# Finding the biaxial strain in the (001) plane that gives Hf4CN3 (Pm-3m) a target strain normal to the plane

We look for the biaxial strain in the (001) plane that brings the strain normal to the plane of Hf4CN3 (Pm-3m) to -0.411 %, allowing a deviation of 0.040 %. Each run uses PBEsol in GPAW. Calculations can only be carried out at the following settings: -1, -0.5, +0.5 and +1 %.

A first run is made at -0.5 %, and it gives 0.192 %. The value so far is too high. Since a crystal that is stretched in a plane usually gets thinner across it, the next setting to try is +0.5 %, which gives -0.192 %. From a straight line through the two latest points, the target should be near +1.07 %. At +1 %, the nearest possible setting, we get -0.385 %. This is within the tolerance of the target, so the search ends here.

To close, the runs are gathered in one table, kept in the order in which they were made.

| strain (%) | normal strain (%) |
|---|---|
| -0.5 | 0.192 |
| 0.5 | -0.192 |
| 1 | -0.385 |